Among 11 crystals that contain oxygen, one with a Debye temperature of 548.98 K, within 10.00 K, is to be found. Candidates are calculated one by one with PBE in VASP 6.6.1. For each candidate, the mean atomic mass is known in advance. It is listed here.

```
candidate          mean atomic mass (u)
Ca4S3O (Pm-3m)                     34.1
MgZnCdO3 (P3m1)                    41.7
YAl2GaO6 (R3)                      30.9
MgZnO2 (P3m1)                      30.4
AlGa2InO6 (R3)                     37.7
ZnCd3O4 (P-43m)                    58.3
CsSbH2O4 (P2_1)                    40.1
MgSc2SiO6 (P-6m2)                  23.8
Hf2In2O7 (C2/m)                    63.5
NaLaTi2O6 (Fm-3m)                  35.4
Zr3GeO8 (P2/m)                     39.5
```

Earlier calculations on crystals that contain oxygen show that the Debye temperature mostly decreases as the mean atomic mass increases. This rule, which we apply only to crystals that contain oxygen, guides the choice.

Our first choice is CsSbH2O4, which gives 170.80 K.

Since the value is too low, we look for a lower mean atomic mass. MgZnO2, at 30.4 u, gives 475.99 K.

We are below the target, so we move to MgSc2SiO6, with a lower mean atomic mass of 23.8 u. Its result is 550.07 K.

That matches the target of 548.98 K, and the search is complete.